### Screening crystals of three elements by elastic constant C11

We have been working through 10 crystals of three elements to find one with an elastic constant C11 of 147.7 GPa, within 10.0 GPa, by calculating the elastic constant C11 of each candidate in turn with PBE+D3 in CP2K 2026.2. Earlier calculations have already given the volume per atom for every candidate, and these values are collected in the following table.

```
candidate        volume per atom (Å³)
Sn4SeS7 (P3m1)                   23.8
Al2AsP (R3m)                     21.9
Ge2CO2 (I-4m2)                   12.4
GaAlN2 (P4/mmm)                   9.0
Al2TeSe2 (R-3m)                  23.6
NaAgF2 (R-3m)                    14.1
Mg3ZnS4 (Pm-3m)                  17.6
Ga2SeS (P-6m2)                   23.6
Cd2TeS (P3m1)                    30.2
In2SeS (R3m)                     28.3
```

Within crystals of three elements, earlier results show the volume per atom and the elastic constant C11 moving in opposite directions for the most part, with a larger volume per atom mostly meaning a lower elastic constant C11, and this informed the order of the search. We began with Ga2SeS and obtained an elastic constant C11 of 99.5 GPa. That was lower than wanted, so the search continued with Mg3ZnS4, which has a smaller volume per atom at 17.6 Å³. Its result was 153.7 GPa. With this result the sought crystal had been found, and no further candidates were examined.